Using HSE06 in VASP, the share of Sc replaced by Al was adjusted from run to run to bring the band gap of Sc5InN6 (C2/m) to 1.481 eV, within 0.200 eV. Geometry relaxation was done separately with r2SCAN, and the resulting structures were used as they stood. The available settings are limited to 0, 40, 60, 80 and 100 %.

Run 1 is at 100 % and gives 4.749 eV. The first run used a setting at one end of the available range, and its value was too high. Only settings on one side therefore remain, and the next is 80 %, which gives 3.760 eV. The last two runs, joined by a straight line, point to about 34 %. Taking the nearest available setting, 40 %, gives 2.385 eV. A straight line through the last two runs reaches the target at about 14 %. The nearest available setting is 0 %, which gives 1.586 eV. The result falls within the tolerance, which completes the search.